The question is at what biaxial strain in the (0001) plane the in-plane stress of TaNb2Co8Mo (R3m) reaches 3.6 GPa, to within 0.7 GPa. It is answered by calculations with MACE-MPA-0 in MACE. Runs can only be done at -2, -1, +1 and +2 %. Nothing in between is available.

Starting at -2 %, the result is -7.6 GPa.

-1 % was chosen next because more stretching needs more tensile stress and the last value was too low. It comes out at -3.7 GPa.

By a linear estimate the target sits at about +0.9 %, so the next run is at the nearest available setting, +1 %. Result: 3.4 GPa.

That is near enough to 3.6 GPa. Search finished after three runs.